Using PET-OMAD-S in UPET, we search for the share of Ba replaced by Sr at which the density of BaLiP (P6_3/mmc) equals 3.93 g/cm³ within 0.03 g/cm³. In this exercise, calculations are limited to 0, 25, 50, 75 and 100 %.

At 50 %, the first calculation gives 3.58 g/cm³. We are below the target. To find out which direction helps, we run at 75 % as well, which gives 3.42 g/cm³. The result moved away from the target, so we switch sides and calculate at 0 %. It gives 3.91 g/cm³. That is close enough to the target of 3.93 g/cm³, and we stop after three runs.